Using PBEsol in VASP, we calculate the formation energy of 11 crystals that contain vanadium one by one until we find a value within 0.1000 eV/atom of −3.1056 eV/atom.

Earlier calculations give the following values of mean nearest-neighbour distance for the candidates:

| candidate | mean nearest-neighbour distance (Å) |
|---|---|
| TiTaVB3 (Imm2) | 2.19 |
| LiVNCl (P-6m2) | 2.18 |
| TiVF6 (Fm-3m) | 1.91 |
| V2Zn3Al3 (C222) | 2.59 |
| VMn (CsCl type) | 2.46 |
| VRuBi2O6 (P4/mmm) | 2.08 |
| Ti2NbVS8 (P2/m) | 2.36 |
| V2Sn (I4/mmm) | 2.62 |
| V10SiPbB4 (I422) | 2.18 |
| Ti3VO8 (C2/m) | 1.92 |
| ZrVSi2 (Pmc2_1) | 2.49 |

Earlier results for crystals that contain vanadium show that those with a larger mean nearest-neighbour distance mostly have a higher formation energy. We use this to guide the choice of the next candidate.

The calculation for ZrVSi2, our first candidate, returns −0.6245 eV/atom. Too high. We move to a crystal with a smaller mean nearest-neighbour distance, namely TiVF6 (1.91 Å), which gives −3.1520 eV/atom. That meets the requirement, and this crystal is the one the search was after. The search took two runs.